Aim: find the strain along [110] under uniaxial stress at which BN (zinc blende) has a phonon-limited electron mobility at 300 K across the stress of 1395.72 cm²/(V s), within 10.00 cm²/(V s). The runs use PBEsol in Quantum ESPRESSO 7.5. For the mobility, the bands were fitted to HSE06 in VASP, and the electron–phonon couplings come from a GGA in Quantum ESPRESSO. The set-up allows -3, -2, -1 and 0 % only, so any answer has to come from one of these.

At 0 % the calculation returns 1138.98 cm²/(V s). As the opening run used the end-most setting and the result was too low, the search can only go one way from here. −1 % gave 1293.08 cm²/(V s). Drawing a straight line through the last two points puts the target near −1.7 %. We run the nearest available setting, −2 %, and get 1353.02 cm²/(V s). On a straight line through the last two results, the target would lie at about −2.7 %. The nearest setting to hand is −3 %. It gives 1391.07 cm²/(V s). That is within the tolerance of the target, so the search stops here after four runs.